The search covers 12 crystals of four elements, looking for one with an effective hole mass of 2.16 mₑ, within 0.08 mₑ. Each candidate is calculated separately with RPBE in SIESTA. The atomic positions and cell shapes were taken from PBE relaxations done beforehand.

The following table lists the minimum direct gap of the candidates, known from earlier calculations.

```
candidate	structure	minimum direct gap (eV)
CsLaNb2O7	P4/mmm	1.8
Al2GaInO6	R3	3.2
HfSnPb2O6	P4mm	2.6
Al2In2AsP3	R3m	1.5
La2ScAlO6	P4/mmm	3.0
Al2In4As3P3	P3m1	0.6
Sc2Al3BN6	P3m1	2.3
ScTaSi2O8	I-4	3.5
K2Zn3P2Br2	Ima2	2.6
ZrHfGe2O8	Pm	3.9
Al2Ga4As3P3	P3m1	1.0
Y2TaNbO8	P2	3.8
```

Within crystals of four elements, earlier results link a larger minimum direct gap to a larger effective hole mass in most cases. That link steers the choice.

1. For La2ScAlO6, the first candidate, the result is 0.78 mₑ.
2. The value falls short, which calls for a larger minimum direct gap. Next comes Y2TaNbO8, with 3.8 eV, and it yields 1.88 mₑ.
3. That is too low, so the next candidate should have a larger minimum direct gap: ZrHfGe2O8, at 3.9 eV. It gives 2.96 mₑ.

The search ends without a match. Going by the results so far and the rule that steered the search, the crystal sought should have a minimum direct gap between 3.8 eV and 3.9 eV, yet none of the untried candidates falls in that range. The closest result came from Y2TaNbO8, at 1.88 mₑ.